**Searching crystals that contain yttrium for a wanted band gap**

The task: among 12 crystals that contain yttrium, find a crystal with a band gap of 2.33 eV, within 0.20 eV. VASP 6.6.1 with r2SCAN calculates one candidate after another. For every candidate, we already know the mean atomic mass, listed here:

```
candidate            mean atomic mass (u)
Y3InPN3 (P4/mmm)                     56.8
Y4P2O3 (P-6m2)                       51.7
YAl3O6 (R3)                          26.6
YGa2N3 (P2_1/m)                      45.1
YGaN2 (P4/mmm)                       46.7
LaYAl2O6 (R3)                        37.8
Y4Hf2TiSnO14 (C2/m)                  50.1
LuYIn6 (P4/mmm)                     119.1
YAgSi (P-62m)                        75.0
Y2ScBN4 (P2/m)                       36.2
YScGa4N6 (Cm)                        41.4
Y5Sc3In4N12 (I-4m2)                  50.3
```

To choose among the candidates, the search uses what earlier results show for crystals that contain yttrium, namely that a higher mean atomic mass mostly comes with a smaller band gap.

For YGaN2, the first candidate, the calculated band gap is 0.00 eV.

A lower mean atomic mass should raise the value, so we try YAl3O6 (26.6 u) and find 5.89 eV.

From a straight line through the last two results, the target corresponds to a mean atomic mass of about 38.7 u. Of the crystals left, LaYAl2O6 (37.8 u) fits best and returns 4.62 eV.

The result lies above the target. We therefore turn to YGa2N3, whose mean atomic mass of 45.1 u is higher, and obtain 1.53 eV.

Joining the last two results by a straight line, we expect the target at a mean atomic mass of about 43.2 u. YScGa4N6, at 41.4 u, lies nearest and gives 3.09 eV.

The search ends here without a match. The results so far, together with the rule that guides the search, place the wanted crystal at a mean atomic mass between 41.4 u and 45.1 u, but none of the untried candidates falls in that range. The closest result is that of YScGa4N6, at 3.09 eV.